We looked for an effective electron mass of 0.164 mₑ, within 0.030 mₑ, among 10 crystals of 5 elements. One candidate at a time was calculated with r2SCAN in the unnamed code. Earlier calculations provide the band gap for every candidate. These values are given in the following table.

```
candidate           band gap (eV)
ZnGa2CdCu2S6 (P1)           0.809
YScAlInO6 (R3)              4.109
Al3GaGeSb2Te (Cm)           0.987
AlAgSiTeSe3 (P1)            2.183
LuScAlBiO6 (R3)             2.974
BaSrCu2S2F2 (P4mm)          2.021
BaSrZrTiO6 (Pmmm)           2.735
BaSrZrTiO6 (F-43m)          2.859
Rb2KTaNb2O9 (P3m1)          2.846
AlGaIn2Sb3As (Cm)           0.396
```

The search is guided by a trend seen in earlier results for crystals of 5 elements. In these, a larger band gap is mostly accompanied by a larger effective electron mass. For the first candidate, YScAlInO6, the effective electron mass came out as 0.467 mₑ. To lower the result, the next candidate needed a smaller band gap. LuScAlBiO6, with 2.974 eV, gave 1.132 mₑ. Contrary to the rule of thumb, LuScAlBiO6 moved the result away from the target. Factors other than the band gap must also play a part. With the result above the target, we turned to AlGaIn2Sb3As, whose band gap of 0.396 eV is smaller. It yielded 0.037 mₑ. A linear estimate based on the last two results points to a band gap of about 0.695 eV. The next candidate was therefore ZnGa2CdCu2S6, at 0.809 eV, which gave 0.163 mₑ. It is therefore the crystal that was looked for. The search required four runs.